**Tuning the maximum zone-centre phonon frequency without LO shift of AlAgO2 (P6_3/mmc) by biaxial strain in the (11-20) plane**

To find the biaxial strain in the (11-20) plane that brings the maximum zone-centre phonon frequency without LO shift of AlAgO2 (P6_3/mmc) to 838 cm⁻¹ (within 2 cm⁻¹), a series of r2SCAN+D3(BJ) calculations was run in the unnamed plane-wave code. Only the following settings can be checked: -1.5, -0.75, 0, +0.75 and +1.5 %.

Run 1 was made at 0 % and gave 817 cm⁻¹.

Too low. With only one point the direction is unclear, so -1.5 % was tried next, giving 839 cm⁻¹.

Since this is within tolerance, the search ends after two runs.

An exact value of 838 cm⁻¹ would correspond to roughly -1.432 %, interpolated between runs.